The task is to find, among 13 films with (010) faces that contain phosphorus, one with an electron affinity within 0.1 eV of 5.2 eV. Each candidate requires a separate LDA calculation in CP2K. Structures: relaxed with PBEsol prior to these calculations.

Earlier calculations give the following values of band gap for the candidates.

| candidate | crystal structure | film | band gap (eV) |
|---|---|---|---|
| B4PN3(010) | Cm | 5.4 Å | 2.5 |
| Ga2In2BiP3(010) | Cm | 6.1 Å | 0.2 |
| Ga5SbAs2P2(010) | Cm | 6.0 Å | 0.1 |
| AlB3As2P2(010) | Cm | 3.4 Å | 1.3 |
| Al6As5P(010) | Cm | 6.0 Å | 0.3 |
| Ga3In2As3P2(010) | Imm2 | 8.1 Å | 0.8 |
| AlGa2AsP2(010) | Cm | 7.8 Å | 1.1 |
| GaPN2O(010) | Cm | 17.6 Å | 2.8 |
| AlIn2Sb2P(010) | Cm | 8.8 Å | 1.0 |
| Al5InAs3P3(010) | Cm | 6.0 Å | 0.4 |
| Ga4SbAsP2(010) | Cm | 8.0 Å | 0.9 |
| Al2B3P5(010) | Cm | 6.8 Å | 0.7 |
| Al2In2As3P(010) | Cm | 4.1 Å | 1.7 |

In earlier results for films with (010) faces that contain phosphorus, the electron affinity mostly falls as the band gap rises: a larger band gap goes with a smaller electron affinity. The candidates are chosen accordingly. Run 1: Al2B3P5(010), 4.9 eV. The value is below the target, which calls for a smaller band gap. Al6As5P(010), at 0.3 eV, gives 5.2 eV. This is the crystal sought. The search is complete after two runs.